Identification of a crystal with a prescribed minimum direct gap among crystals of two elements

The task is to identify which of 12 crystals of two elements has a minimum direct gap of 1.6 eV within 0.1 eV. Candidates are calculated one after another with r2SCANh, using VASP 6.6.1. The structures used here were obtained from a previous relaxation with r2SCAN. Known values of the mean atomic mass are collected for every candidate in the table below.

| candidate | mean atomic mass (u) |
|---|---|
| GeO2 (P6_222) | 34.88 |
| GaAs (zinc blende) | 72.32 |
| GaN (wurtzite) | 41.87 |
| Mg3Sb2 (P-3m1) | 63.29 |
| ZnS (zinc blende) | 48.72 |
| SiGe5 (P-3m1) | 65.21 |
| CdS (zinc blende) | 72.23 |
| Ga2Ru (Fddd) | 80.17 |
| Mg3Bi2 (P-3m1) | 98.17 |
| Ga3Fe (P4_2/mnm) | 66.25 |
| BaO (rock salt) | 76.66 |
| ZnS (R3m) | 48.72 |

Candidates were chosen with reference to earlier results for crystals of two elements, which show that a higher mean atomic mass mostly goes with a smaller minimum direct gap.

A first calculation is performed for Mg3Bi2 and yields a minimum direct gap of 0.7 eV. With the result below the target, Ga2Ru is selected next for its lower mean atomic mass of 80.17 u. This yields 1.5 eV. This is within the tolerance of the target, 1.6 eV, and this crystal is therefore identified as the one sought. The search ended after two runs.